To find the biaxial strain in its plane at which TiSeS (single layer) has a mean nearest-neighbour distance of 2.410 Å within 0.002 Å, runs at several settings are calculated with GFN1-xTB in tblite. Calculations are available only at -2.4, -1.2, 0, +1.2 and +2.4 %.

A first run at -2.4 % yields 2.378 Å.

So far the value is too low. It is known that stretching a crystal usually moves its atoms apart, and this points to -1.2 % as the next setting. The calculation there gives 2.387 Å.

A straight line through the last two runs reaches the target at about +1.9 %. The nearest available setting is +2.4 %, which gives 2.420 Å.

Drawing a straight line through the last two results puts the target near +1.3 %. The run is made at +1.2 %, the nearest available setting, and gives 2.409 Å.

The target is reached within the tolerance, and the search finishes here.